Among 12 crystals of four elements, I look for one with a band gap of 5.076 eV, allowing 0.100 eV either way. Each candidate is calculated separately with mBJ in VASP. The crystal structures used here had already been relaxed with r2SCAN. For every candidate I already know the mean atomic mass, as the following table shows.

| candidate | mean atomic mass (u) |
|---|---|
| BaHfAl2O6 (P4/mmm) | 47 |
| Sr2ZrSnO6 (P4/mbm) | 48 |
| ZrHfPb2O6 (Fm-3m) | 78 |
| CaAu2SiS4 (I222) | 74 |
| Rb2KAlF6 (Fm-3m) | 35 |
| LuAl4In3O12 (R3) | 41 |
| LaTa2AlO8 (Cm) | 55 |
| Si2SnCO8 (Imm2) | 26 |
| Cd4SiGeO8 (P2/m) | 48 |
| BaCaHf2O6 (Pmm2) | 63 |
| LaYH2O4 (P-1) | 37 |
| KNaIn2Te4 (I422) | 100 |

I choose the next candidate using a trend from earlier results: in crystals of four elements, a higher mean atomic mass mostly comes with a smaller band gap.

1. I start with KNaIn2Te4, whose band gap comes out as 1.516 eV.
2. Too low, so the next candidate should have a lower mean atomic mass. I pick BaCaHf2O6, with 63 u, which gives 5.041 eV.

That matches the target of 5.076 eV, and I stop after two runs.